The objective was a density of 2.60 g/cm³ (tolerance 0.01 g/cm³) for LiF (rock salt), adjusted through the biaxial strain in the (111) plane. Runs were done in VASP with PBEsol. The available runs covered -2, -1, 0, +1 and +2 %, and nothing in between or beyond.

The first run, at 0 %, gave 2.69 g/cm³.

It was known that stretching a crystal usually lowers its density. As the current value was too high, the search moved to +2 %, which gave 2.60 g/cm³. This was within the tolerance, and the search ended after two runs.